Of 11 crystals of three elements, the one whose Young's modulus equals 188.5 GPa to within 6.0 GPa is to be identified. Calculations are done singly, with PBEsol+D3(BJ) using GPAW 26.7.0. From previous calculations, the following values of the formation energy are known for the candidates.

<table>
<tr><th>candidate</th><th>structure</th><th>formation energy (eV/atom)</th></tr>
<tr><td>GaBP2</td><td>R3m</td><td>-0.11</td></tr>
<tr><td>TlCuS2</td><td>P-4m2</td><td>-0.31</td></tr>
<tr><td>Al3AsP2</td><td>P3m1</td><td>-0.46</td></tr>
<tr><td>NaCdF3</td><td>cubic perovskite</td><td>-2.20</td></tr>
<tr><td>Al2AsP</td><td>Pmn2_1</td><td>-0.43</td></tr>
<tr><td>CsSnAs</td><td>P6_3mc</td><td>-0.43</td></tr>
<tr><td>Sr4TeS3</td><td>Pm-3m</td><td>-2.13</td></tr>
<tr><td>MgZnSe2</td><td>P-6m2</td><td>-0.77</td></tr>
<tr><td>GaBP2</td><td>P3m1</td><td>-0.10</td></tr>
<tr><td>Sr4Te3S</td><td>Pm-3m</td><td>-1.84</td></tr>
<tr><td>B12AsP</td><td>R3m</td><td>-0.22</td></tr>
</table>

Earlier results for crystals of three elements show that those with a higher formation energy mostly have a higher Young's modulus. This trend guides the choice of candidates here.

Starting with TlCuS2, the result was 58.1 GPa. Too low. Following the rule of thumb, GaBP2 (P3m1) was chosen next for its higher formation energy of -0.10 eV/atom, and it gave 192.5 GPa. The result matches the target of 188.5 GPa, so this is the crystal that was looked for. The search took two runs.